Target: an in-plane stress of 1.823 GPa (within 0.400 GPa) for YScGa4N6 (Cm). The biaxial strain in the (100) plane is varied and each setting is calculated with PBEsol in VASP 6.6.1. The answer is limited to the computed settings, which are -1.6, -0.8, +0.8 and +1.6 %.

Starting at -0.8 %, the run gives -1.779 GPa. So far the value is too low. It is known that more stretching needs more tensile stress. Accordingly +0.8 % is tried next and yields 1.755 GPa. With this run the target of 1.823 GPa is reached within the tolerance, after two runs in all.